A search was undertaken among 11 crystals that contain indium for a band gap of 1.020 eV, within 0.040 eV. Candidates are treated individually, with rSCAN in GPAW. All calculations start from structures that had previously been relaxed with PBE+D3(BJ). For all candidates the mean atomic mass is available in advance. The values are as follows.

```
candidate	mean atomic mass (u)
In4TeSe2S (P3m1)	97.1
In4SeS3 (P3m1)	79.3
InSe (R3m)	96.9
InSe (P-6m2)	96.9
In2SeS (R3m)	85.2
Ga3InSeS3 (P3m1)	62.4
AlInS3 (Cm)	47.6
InS (R3m)	73.4
AlInTe3 (Cm)	104.9
In4TeSeS2 (P3m1)	91.2
InS (P-6m2)	73.4
```

For crystals that contain indium, a higher mean atomic mass has mostly been accompanied by a smaller band gap in earlier results. This relation is used to direct the search.

1. The search started from AlInTe3, for which the calculated band gap is 0.000 eV.
2. The result lies below the target. Accordingly, Ga3InSeS3 was selected, whose mean atomic mass of 62.4 u is lower. Its calculation yielded 1.533 eV.
3. Joining the last two results by a straight line gives a mean atomic mass of about 76.6 u for the target. Among those left, In4SeS3 (79.3 u) is nearest, and its result was 1.027 eV.

As this agrees with the target of 1.020 eV, the crystal in question is the one sought, found after three runs.